Selecting from films that contain iron by maximum atomic spin moment

The target is a maximum atomic spin moment of 2.5 μB within 0.1 μB. Candidates are 9 films that contain iron, calculated successively with PBE in SIESTA. Previously calculated mean nearest-neighbour distances of the candidates are given below.

| candidate | crystal structure | film | mean nearest-neighbour distance (Å) |
|---|---|---|---|
| Fe5Ni7Ru2(001) | – | 9 Å, Ru at the surface | 2.46 |
| Ta5Fe4Ni6(110) | – | 11 Å, Fe at the surface | 2.57 |
| FeNi(001) | – | 9 Å, Fe at the surface | 2.42 |
| Mn2Fe3Ni5(110) | – | 9 Å, Mn at the surface | 2.49 |
| SrFe2BiAs(101) | – | 8 Å, Bi at the surface | 2.60 |
| BeFeNi2(110) | P4/mmm | 5.4 Å | 2.28 |
| AlFe(110) | CsCl type | 8.0 Å | 2.51 |
| Ga2Fe3Co5(110) | – | 10 Å, Ga at the surface | 2.42 |
| Hf2Fe3Co5(110) | – | 10 Å, Hf at the surface | 2.44 |

Earlier results for films that contain iron show that a larger mean nearest-neighbour distance mostly goes with a smaller maximum atomic spin moment, which guides the choice.

First, Mn2Fe3Ni5(110) is calculated: 4.0 μB.

Since the value lies above the target, we turn to SrFe2BiAs(101), whose mean nearest-neighbour distance is larger at 2.60 Å. It gives 2.6 μB.

This crystal meets the target of 2.5 μB, ending the search after two runs.